The question considered is which of 14 films that contain zinc reaches a surface energy of 0.419 J/m², with a tolerance of 0.030 J/m². The surface energy is computed candidate by candidate, with r2SCAN in VASP. For reference, the mean nearest-neighbour distances of the candidates, taken from earlier calculations, are as follows.

```
candidate          crystal structure    film  mean nearest-neighbour distance (Å)
Zn3SeS2(010)                    Imm2  11.6 Å                                 2.31
ZnSiP2(110)                    I-42d   7.6 Å                                 2.24
ZnGa2S4(101)                   I-42m  18.6 Å                                 2.26
ZnAlAsSe(11-20)                  R3m   4.0 Å                                 2.38
CaZnF4(001)                   I4_1/a   8.2 Å                                 1.98
Sr4MgZnN4(100)                  Cmmm   5.4 Å                                 2.16
ZnPbSeS(10-10)                P6_3mc   3.4 Å                                 2.45
ZnTe(110)                zinc blende   4.4 Å                                 2.57
LiZn3(0001)                 P6_3/mmc   4.3 Å                                 2.65
Mg5ZnO6(010)                    Cmmm   6.3 Å                                 2.09
ZnHgS2(11-20)                    R3m   5.9 Å                                 2.33
MgZn3Cd2S6(10-10)               P31m  11.7 Å                                 2.35
Zn5TeSeS3(010)                  Imm2   7.9 Å                                 2.34
MgZnCdO3(100)                 P2_1/m  16.4 Å                                 2.10
```

The search draws on a tendency seen in earlier results for films that contain zinc, where those with a larger mean nearest-neighbour distance mostly have a lower surface energy. For CaZnF4(001), the first crystal calculated, the surface energy is 0.611 J/m². The value is above the target. Next comes a crystal with a larger mean nearest-neighbour distance: Mg5ZnO6(010), at 2.09 Å. Its result is 1.081 J/m². For Mg5ZnO6(010), the value departed from the target against expectation, which indicates that the mean nearest-neighbour distance is not the only relevant factor. To bring the result down, a crystal with a larger mean nearest-neighbour distance is chosen, namely Zn5TeSeS3(010) at 2.34 Å, and it yields 0.413 J/m². This crystal is the one that was sought, and the search ends here.